## Searching crystals of space group I-42m for a target maximum zone-centre phonon frequency without LO shift

Goal of this workflow: among 15 crystals of space group I-42m, find one whose maximum zone-centre phonon frequency without LO shift is within 20.0 cm⁻¹ of 334.6 cm⁻¹. The candidates are calculated one at a time in the unnamed plane-wave code at the PBEsol level. The table below lists the volume per atom of each candidate, taken from earlier calculations.

| candidate | volume per atom (Å³) |
|---|---|
| Cu2PS4 | 18.588 |
| Al2CuAgTe4 | 28.293 |
| SrZr2PbO6 | 13.812 |
| Zn2AlCuS4 | 18.630 |
| Ga4CN2O | 11.754 |
| LiMg2InS4 | 22.517 |
| Li2CdSiTe4 | 29.618 |
| SrCu2SiS4 | 19.169 |
| LaAl2FeO6 | 9.984 |
| LaAl2BiO6 | 10.736 |
| CdCu2GeTe4 | 27.941 |
| Cu2ZnSnSe4 | 22.650 |
| BaZr2PbO6 | 14.248 |
| Zr2HfTiO8 | 10.864 |
| Mg2GaAgSe4 | 25.199 |

Previous results for crystals of space group I-42m show maximum zone-centre phonon frequency without LO shift mostly decreasing as volume per atom increases, so the candidates are chosen with that in mind.

We start with BaZr2PbO6, which gives 780.8 cm⁻¹.

Above target. Going to a larger volume per atom, we calculate Al2CuAgTe4 (28.293 Å³) and get 335.8 cm⁻¹.

Since the value is within the tolerance, this is the crystal the search was meant to find.